Finding the thickness of a film with (110) faces at which ZnO (zinc blende) reached a chosen band gap

For ZnO (zinc blende), we looked for the thickness of a film with (110) faces at which the band gap was 2.786 eV, give or take 0.010 eV. We ran HSE06@PBE in GPAW at one setting after another. All structures had been relaxed with r2SCAN before we ran the calculations described here. We restricted ourselves to 6.4, 8.1, 9.7 and 11.3 Å, because no calculations could be carried out at any other setting.

We began with a run at 11.3 Å, which gave 2.717 eV. We had started at one end of the range, and the result there was already too low. Because no setting lay further out on that side, the search could only continue in the other direction. The next run used 9.7 Å and returned 2.782 eV. That result fell within the tolerance of the target, and we ended the search after two runs.